## Screening crystals of three elements for a target Debye temperature

Which of 12 crystals of three elements has a Debye temperature of 629.5 K, within 20.0 K? To find out, we calculate the Debye temperature of one candidate after another with SevenNet-l3i5 in SevenNet 0.13.0.

For each candidate, the mean nearest-neighbour distance is already known from previous calculations. The values are:

```
candidate     structure  mean nearest-neighbour distance (Å)
YAlO3                R3                                1.995
CoRuSi4            R-3m                                2.307
ScPtSb     half-Heusler                                2.769
Cd4CF4           I4/mmm                                2.325
Al2Hg3S6             R3                                2.357
Ti2MnFe          P4/mmm                                2.568
HfSi4C5             I-4                                1.913
ZrSiO4             Cmmm                                1.869
Si3Ge3N8             R3                                1.775
LaTiGe2            Cmcm                                2.760
GdNbSe4            C2/c                                2.594
ZrSnS4               Pc                                2.590
```

Earlier results for crystals of three elements show that those with a larger mean nearest-neighbour distance mostly have a lower Debye temperature. This guides the choice of the next candidate.

For Si3Ge3N8, the first crystal calculated, the result is 762.0 K.

Since the value is too high, the next candidate is YAlO3, with a larger mean nearest-neighbour distance of 1.995 Å. Its result is 565.8 K.

From a linear estimate through the last two results, the target lies near a mean nearest-neighbour distance of 1.924 Å. The closest remaining candidate is HfSi4C5, at 1.913 Å, which gives 622.3 K.

The search is complete after three runs, with this crystal as the result.